At which biaxial strain in the (001) plane does the mean nearest-neighbour distance of Sn (I4_1/amd) reach 2.9983 Å, within 0.0030 Å? Calculations with PBEsol in the unnamed plane-wave code answer this. We can compute results at -2.4, -1.6, -0.8 and 0 %, and at no other setting.

A first run at 0 % gives 3.0195 Å. The current result is too high. Because stretching a crystal usually moves its atoms apart, the search turned to −1.6 %, which gave 2.9765 Å. A linear estimate from the last two runs points to about −0.79 %. We run the closest setting, −0.8 %, and get 2.9980 Å. This is within the tolerance, and the search ends.